Goal: among 14 crystals of four elements, a crystal with a minimum direct gap of 2.4 eV (within 0.1 eV). Each candidate was run singly with LDA in GPAW 26.7.0. Structures used here came from an earlier relaxation with r2SCAN. Candidates, with their mean atomic mass already known:

| candidate | structure | mean atomic mass (u) |
|---|---|---|
| BaHfP2O8 | P-3m1 | 42.1 |
| Zn3HgSeS3 | R3m | 71.5 |
| TiSnPb2O6 | P4mm | 67.7 |
| ScGaIn4N6 | P3 | 54.8 |
| Sr2HfTiO6 | Pmm2 | 49.8 |
| CdPbSeS | Pmm2 | 107.7 |
| ZrTiPb2O6 | Fm-3m | 64.9 |
| LuScTa2O8 | P2 | 59.2 |
| Al3Ga2InAs6 | Pm | 65.4 |
| ZnSiAsP | I2_12_12_1 | 49.8 |
| TiZnCu2Se4 | I-42m | 69.5 |
| CsRbPtI6 | F-43m | 130.5 |
| Tl2SnAs2S6 | P-3 | 79.1 |
| Al6SbAs4P | P3m1 | 51.2 |

Previous results for crystals of four elements had shown that the minimum direct gap was mostly smaller where the mean atomic mass was higher. This was used to pick candidates.

1. First candidate: BaHfP2O8. Its minimum direct gap came out as 4.4 eV.
2. Since the value was too high, the next candidate needed a higher mean atomic mass. Tl2SnAs2S6, at 79.1 u, was run and gave 1.0 eV.
3. From a straight line through the last two points, the target lay at a mean atomic mass of about 63.9 u. ZrTiPb2O6, at 64.9 u, was the closest match left, and it gave 2.4 eV.

The value fell within the tolerance, so the search ended with this crystal.